**Finding the pressure that gives SiGeO4 (P2_1) a chosen volume per atom**

For SiGeO4 (P2_1), which pressure gives a volume per atom of 16.01 Å³, within 0.20 Å³? We answer this with calculations in the chgnet package, using CHGNet 0.3.0. The choice of settings is limited to 0, 2, 4 and 8 GPa, and no further values can be calculated.

We begin at 8 GPa, which gives 12.66 Å³. The current value is too low. It is known that pressure lowers the volume per atom, so the appropriate next step is 2 GPa, for which the value is 14.76 Å³. The last two points, joined by a straight line, reach the target at about -1.6 GPa. The closest available setting, 0 GPa, gives 16.00 Å³. That is close enough to the target to count, and the search ends here.

The table below lists every run described above, in the order in which it was carried out.

| pressure (GPa) | volume per atom (Å³) |
|---|---|
| 8 | 12.66 |
| 2 | 14.76 |
| 0 | 16.00 |